We want to find the pressure at which ScGaS3 (P3m1) has a density of 3.39 g/cm³, allowing a tolerance of 0.01 g/cm³. The calculations use r2SCAN+rVV10 in VASP. Only the settings 0, 0.5, 1 and 1.5 GPa were available for the runs.

The first run, at 0 GPa, gives 3.28 g/cm³. Because pressure raises the density, a result that is too low tells us which side of the range to try next. We therefore choose 1 GPa and obtain 3.37 g/cm³. The direction was right and the step too short. A run further on, at 1.5 GPa, gives 3.39 g/cm³. Since this matches the target of 3.39 g/cm³ within the tolerance, no further runs are needed.